## On the pressure required for a target lattice parameter c in Ga2TeS (P4/mmm)

At which pressure the lattice parameter c of Ga2TeS (P4/mmm) reaches 5.45 Å, within 0.01 Å, is determined below by a series of PET-OMAD-S calculations in UPET 0.3.1. The available runs are restricted to the settings 0, 1, 2, 3 and 4 GPa.

The search starts at 0 GPa, where the result is 5.50 Å. As the current value is too high and pressure usually shortens the lattice parameters, the search moves to 2 GPa. The result there is 5.45 Å. The result agrees with the target of 5.45 Å within the tolerance, so no further run is needed.